Searching films that contain gallium for a target surface energy

The task is to find, among 14 films that contain gallium, a crystal whose surface energy is 2.045 J/m² within 0.060 J/m². Each candidate is calculated in turn with PET-MAD-S 1.6+D3(BJ), using UPET 0.3.1. Earlier calculations give the mean nearest-neighbour distance of each candidate:

```
candidate,crystal structure,film,mean nearest-neighbour distance (Å)
GaInAsP(11-20),P3m1,6.1 Å,2.4220
AlGa3P2N2(010),Cm,8.8 Å,2.0042
AlGa4As5(11-20),R3m,8.0 Å,2.4277
Ga2InAs3(100),Imm2,4.1 Å,2.4401
Al3Ga2As5(11-20),R3m,8.1 Å,2.4261
AlGaIn2P4(11-20),P3m1,4.0 Å,2.3667
GaInN2(10-10),R-3m,4.5 Å,1.9787
Al2GaIn2Sb5(100),Imm2,9.1 Å,2.6786
GaCuSe2(110),I-42d,6.0 Å,2.3525
Ga2BiSb(110),I-42d,4.5 Å,2.6499
GaN(10-10),wurtzite,8.4 Å,1.8704
GaAlAs2(010),Cm,7.9 Å,2.4184
CaGa2P2(11-20),P6_3/mmc,7.7 Å,2.4103
GaB2As3(100),Imm2,5.4 Å,2.1009
```

Earlier results for films that contain gallium show that those with a larger mean nearest-neighbour distance mostly have a lower surface energy. This guides the choice of the next candidate.

1. The calculation for Ga2InAs3(100), the first candidate, gives 0.631 J/m².
2. The value falls short of the target. A crystal with a smaller mean nearest-neighbour distance is next, GaN(10-10) with 1.8704 Å, and it gives 2.070 J/m².

Its value matches the target of 2.045 J/m² within the tolerance, so this is the crystal we were looking for.